## Crystals of space group R3m that contain sulfur: looking for a chosen formation energy

This search covers 11 crystals of space group R3m that contain sulfur. The goal is a formation energy of −0.7544 eV/atom within 0.0200 eV/atom, and we calculate candidates one at a time using PET-OMat-S+D3(BJ) in UPET. Below is the mean nearest-neighbour distance of each candidate, as found in earlier calculations.

<table>
<tr><th>candidate</th><th>mean nearest-neighbour distance (Å)</th></tr>
<tr><td>In8TeSe6S</td><td>2.65</td></tr>
<tr><td>Zn2SeS</td><td>2.36</td></tr>
<tr><td>Cd5TeSe2S2</td><td>2.61</td></tr>
<tr><td>BiSb3Te3S3</td><td>2.84</td></tr>
<tr><td>GaInS2</td><td>2.45</td></tr>
<tr><td>Zn7Se2S5</td><td>2.35</td></tr>
<tr><td>Hg5TeSe2S2</td><td>2.63</td></tr>
<tr><td>ZnS</td><td>2.33</td></tr>
<tr><td>Zn3CdSeS3</td><td>2.38</td></tr>
<tr><td>Zn5TeSe2S2</td><td>2.40</td></tr>
<tr><td>MoTeS</td><td>2.52</td></tr>
</table>

For crystals of space group R3m that contain sulfur, earlier calculations suggest that the mean nearest-neighbour distance and the formation energy tend to rise together: a larger mean nearest-neighbour distance mostly means a higher formation energy. That guides which candidate to try.

We start with BiSb3Te3S3, which gives a formation energy of −0.2153 eV/atom. The value lies above the target, and GaInS2, whose mean nearest-neighbour distance of 2.45 Å is smaller, is tried next. The result is −0.6303 eV/atom. From a straight line through the last two results, the target lies at a mean nearest-neighbour distance of about 2.33 Å. The best match left is ZnS, with 2.33 Å, and it gives −0.8738 eV/atom. A straight line through the last two results puts the target at a mean nearest-neighbour distance of about 2.39 Å. Of the candidates left, Zn5TeSe2S2 comes nearest (2.40 Å), and it gives −0.6481 eV/atom. Following a straight line through the two latest results, we aim for a mean nearest-neighbour distance of about 2.37 Å. That points to Zn3CdSeS3 (2.38 Å), which gives −0.7576 eV/atom. This is the crystal we were looking for, so the search stops here.